The search covers 14 crystals that contain selenium. For each candidate, UPET 0.3.1 calculates the mean nearest-neighbour distance with PET-OMAD-S+D3(BJ). The target is 2.667 Å, with a tolerance of 0.030 Å.

The table below gives the known mean atomic mass of each candidate.

| candidate | mean atomic mass (u) |
|---|---|
| Mg6Cd2Se3S5 (P3m1) | 47.99 |
| HfSe2 (Pa-3) | 112.14 |
| BiSbTe2Se (C2/m) | 132.98 |
| WSeS (P-6m2) | 98.29 |
| Be2TeSe (P-4m2) | 56.15 |
| Be4TeSe3 (P-43m) | 50.07 |
| Mg3CdSe3S (R3m) | 56.79 |
| CdSe (wurtzite) | 95.69 |
| Be4Te3Se (P-43m) | 62.23 |
| Mg2SeS (Ima2) | 39.91 |
| ZnBeSe2 (Pmc2_1) | 58.08 |
| TeSeO6 (C2) | 37.82 |
| ScSbSe3 (R3m) | 80.73 |
| Bi2Sb2Te3Se3 (Cm) | 128.12 |

In earlier results for crystals that contain selenium, the mean atomic mass and the mean nearest-neighbour distance mostly rise together. Candidates with a higher mean atomic mass are therefore expected to have a larger mean nearest-neighbour distance. This guides the choice.

The first candidate is CdSe. Its mean nearest-neighbour distance comes out as 2.606 Å. The value falls short of the target. A crystal with a higher mean atomic mass is chosen next: WSeS, at 98.29 u. It gives 2.450 Å. For WSeS, the value went the wrong way. The mean atomic mass alone does not determine the result. The search goes on. Since the value is too low, the next crystal needs a higher mean atomic mass. Bi2Sb2Te3Se3 has a mean atomic mass of 128.12 u. Its calculated value is 2.946 Å. A linear estimate from the last two results points to a mean atomic mass of about 111.34 u. The closest remaining candidate is HfSe2, with 112.14 u. Its result is 2.646 Å. The target of 2.667 Å is met by this crystal. The search stops after four runs.